The target is a band gap of 1.2 eV with a tolerance of 0.2 eV, among 12 crystals that contain sulfur. Calculations use HSE06+D3 in VASP, one candidate at a time.

From earlier calculations, the candidates have the following mean nearest-neighbour distances:

| candidate | mean nearest-neighbour distance (Å) |
|---|---|
| HfTiS4 (C2/m) | 2.442 |
| Bi4Te3SeS2 (Cm) | 2.946 |
| WS2 (R3m) | 2.391 |
| Ga2Bi2Te3S3 (Pm) | 2.634 |
| H4CSN2 (P-42_1m) | 1.139 |
| CSO (R3m) | 1.290 |
| AlSnPS (P3m1) | 2.420 |
| BiSb5Te3Se4S2 (P1) | 2.718 |
| Hf2TiSe5S (P3m1) | 2.594 |
| GaInS3 (Cmc2_1) | 2.325 |
| GeSeS (P2_1/c) | 2.267 |
| HC5SIO (P2_1/c) | 1.389 |

Earlier calculations on crystals that contain sulfur show mean nearest-neighbour distances and band gaps mostly moving in opposite directions: a larger mean nearest-neighbour distance tends to come with a smaller band gap. The search relies on this.

Ga2Bi2Te3S3 is calculated first and gives 0.5 eV. The last result is below the target, so WS2 follows, whose mean nearest-neighbour distance of 2.391 Å is smaller. It yields 1.7 eV. The last two results, joined by a straight line, point to a mean nearest-neighbour distance of roughly 2.492 Å. Among those left, HfTiS4 is closest at 2.442 Å, and its result is 1.1 eV. This crystal is the match, and the search concludes.